# Selecting a crystal by its longitudinal speed of sound from among crystals of three elements

Which of 11 crystals of three elements has a longitudinal speed of sound of 3.668 km/s, within 0.100 km/s? The longitudinal speed of sound is calculated for one candidate at a time, with PET-OMat-S in UPET.

The mean nearest-neighbour distance of each candidate is known from earlier calculations and is listed in the following table.

| candidate | mean nearest-neighbour distance (Å) |
|---|---|
| Li18Si3Sn5 (P3m1) | 2.680 |
| NbAlC2 (P3m1) | 2.056 |
| Al2Cu3Ag (P3m1) | 2.602 |
| KScGa8 (C2/m) | 2.691 |
| TiWSi2 (R-3m) | 2.520 |
| SiTeO4 (Cmmm) | 1.879 |
| TiNb6N7 (R-3m) | 2.200 |
| Hf4CdPt (C2/m) | 2.942 |
| TiTaSi4 (F222) | 2.549 |
| KCaF3 (cubic perovskite) | 2.426 |
| Ni2Cu3Ag (Pm) | 2.518 |

Since earlier results for crystals of three elements show that a larger mean nearest-neighbour distance mostly comes with a lower longitudinal speed of sound, the candidates are chosen with this in mind. The calculation for Al2Cu3Ag, the first candidate, yields 4.424 km/s. Since the value lies above the target, Li18Si3Sn5 follows, with its larger mean nearest-neighbour distance of 2.680 Å. It yields 4.552 km/s. Against expectation, the result for Li18Si3Sn5 is further from the target than before. Other factors besides the mean nearest-neighbour distance must play a role. We continue. Since the value lies above the target, Hf4CdPt follows, with its larger mean nearest-neighbour distance of 2.942 Å. It yields 3.685 km/s. The result falls within the tolerance, and the search among the crystals stops here after three runs.